**Matching a wanted basal-plane thermal expansion coefficient at 300 K within elemental crystals**

The aim is to find, among 14 elemental crystals, one whose basal-plane thermal expansion coefficient at 300 K comes to 14.6 ×10⁻⁶/K, within 0.7 ×10⁻⁶/K. I ran PET-OMAD-S in UPET for one candidate at a time.

Earlier calculations give the Debye temperature for all candidates. I list them below.

\begin{tabular}{lrr}
\hline
candidate & structure & elastic Debye temperature (K) \\
\hline
Ru & hcp & 544 \\
As & R-3m & 295 \\
Na & hcp & 163 \\
Ti & P6/mmm & 427 \\
Ag & P6\_3/mmc & 266 \\
Ir & R-3m & 415 \\
Tc & hcp & 414 \\
Cu & R-3m & 355 \\
Rh & R-3m & 486 \\
Ir & hcp & 386 \\
Re & hcp & 339 \\
Cu & P6\_3/mmc & 356 \\
Lu & hcp & 175 \\
Os & hcp & 445 \\
\hline
\end{tabular}

For elemental crystals, the earlier data suggest a pattern: the Debye temperature and the basal-plane thermal expansion coefficient at 300 K mostly move in opposite directions. So when I needed a smaller basal-plane thermal expansion coefficient at 300 K, I looked at candidates with a higher Debye temperature.

For the first candidate, Na, I obtained 50.4 ×10⁻⁶/K. Since the result was too high, the next candidate needed a higher Debye temperature. I chose Rh, with 486 K, and got 5.9 ×10⁻⁶/K. Following a straight line through the last two results leads to a Debye temperature of about 423 K. I ran Ti, the nearest remaining candidate at 427 K, and obtained 7.2 ×10⁻⁶/K. Too low. I picked Cu (P6_3/mmc) next, with a lower Debye temperature of 356 K, and obtained 14.8 ×10⁻⁶/K. This crystal is the one I was looking for, so the search ends here.